To find the strain along [001] under uniaxial stress that brings the volume per atom of Pt3IrSi4 (Pm) to 14.549 Å³ (within 0.007 Å³), a series of PBEsol calculations was run in VASP. Only the following settings can be checked: -3, -2, -1 and 0 %.

A first calculation at 0 % returns 14.651 Å³. The value so far is too high. Since stretching a crystal usually gives it more volume, the next run moves to -1 %, which gives 14.601 Å³. The next setting comes from a straight line through the last two runs, which hits the target at roughly -2.0 %. Nearest available is -2 %, with 14.551 Å³. Since this is within tolerance, the search ends after three runs.